Which share of Ni replaced by Co gives NiPt4 (I4/m) a volume per atom of 14.772 Å³, within 0.005 Å³? We address this with SevenNet-l3i5 calculations in SevenNet 0.13.0. Calculations are available only at 0, 33.3, 66.7 and 100 %.

Our first run uses 66.7 % and returns 14.872 Å³. The result lies above the target. A second run at 33.3 % is needed to find the direction. It yields 14.839 Å³. The last step approached the target without reaching it. We push on to 0 % and obtain 14.775 Å³. It matches 14.772 Å³ within the tolerance. The search ends after three runs.